Searching crystals that contain manganese for a given formation energy

Which of the 11 crystals that contain manganese has a formation energy of -2.12 eV/atom, give or take 0.10 eV/atom? I checked one candidate at a time with LDA calculations in GPAW 26.7.0. The mean atomic mass was already known for every candidate, as listed below.

| candidate | mean atomic mass (u) |
|---|---|
| Sr2TiMnSe6 (Fm-3m) | 75.19 |
| MnZnO2 (P-6m2) | 38.08 |
| MnNi2Sb (P4_2/mmc) | 73.52 |
| Sr2TiMnO6 (P4/mmm) | 37.40 |
| Ca2TiMnO6 (P4/mmm) | 27.90 |
| TiMnPb2O6 (P4/mmm) | 61.32 |
| MnPt3 (Cu3Au type) | 160.04 |
| Ba2TiMnO6 (P4/mmm) | 47.35 |
| Mn4Zn3Pd (Im-3m) | 65.29 |
| Mn3Pd3SiGe2 (P-62m) | 73.05 |
| Mn4Hg3Pd (Im-3m) | 115.99 |

Earlier results for crystals that contain manganese show that those with a higher mean atomic mass mostly have a higher formation energy as well, so I used that to guide the choice. Starting with Ba2TiMnO6, I got a formation energy of -2.97 eV/atom. Too low, so I picked Mn3Pd3SiGe2, whose mean atomic mass of 73.05 u is higher. Its result was -0.25 eV/atom. A linear estimate from the last two results gives a mean atomic mass of about 55.38 u. The nearest candidate still left was TiMnPb2O6 (61.32 u), which gave -2.12 eV/atom. So the answer is TiMnPb2O6, at -2.12 eV/atom. It took three runs.